## Finding a wanted maximum zone-centre phonon frequency without LO shift among crystals of space group Pmm2 that contain phosphorus

The search covers 10 crystals of space group Pmm2 that contain phosphorus for a maximum zone-centre phonon frequency without LO shift of 407.4 cm⁻¹, within 10.0 cm⁻¹. Each candidate is run separately with LDA in CP2K. The table lists the bulk modulus of each candidate, as known from earlier calculations.

| candidate | bulk modulus (GPa) |
|---|---|
| AlInAsP | 73 |
| GaSb3As3P | 54 |
| GaInBiP | 56 |
| In3BAs2P2 | 74 |
| Al3BAs2P2 | 92 |
| In4Sb3P | 51 |
| GaTlAsP | 66 |
| B4SbAsP2 | 146 |
| GaInSbP | 62 |
| Al4SbAsP2 | 75 |

For crystals of space group Pmm2 that contain phosphorus, earlier results suggest that the maximum zone-centre phonon frequency without LO shift is mostly higher where the bulk modulus is higher, so the choice follows the bulk modulus.

Starting with Al3BAs2P2, the calculated maximum zone-centre phonon frequency without LO shift is 611.7 cm⁻¹. This is too high. The next candidate should have a lower bulk modulus. GaInBiP, at 56 GPa, gives 298.6 cm⁻¹. The linear estimate from the last two results is a bulk modulus of about 69 GPa. The closest remaining candidate is GaTlAsP, at 66 GPa: 320.2 cm⁻¹. To go up, the next choice is Al4SbAsP2, whose bulk modulus of 75 GPa is higher. It gives 407.2 cm⁻¹. The result meets the target of 407.4 cm⁻¹, which ends the search with this crystal.